Using LDA in SIESTA, I searched for the thickness of a film with (100) faces that gives WO2 (rutile) a work function of 6.001 eV, within 0.004 eV. The available settings are 4.9, 7.4, 9.9 and 12.3 Å, and I have no runs between them.

My first run is at 4.9 Å and yields 6.291 eV. At the extreme setting used first, the computed value is too high. The remaining settings lie on a single side, and 7.4 Å is taken next. It gives 6.104 eV. The direction was right, the step too small. At 9.9 Å, further on, I get 6.007 eV. Still short of the target, though on the right track, I continue to 12.3 Å and obtain 5.998 eV. This falls within the tolerance, so I ended the search.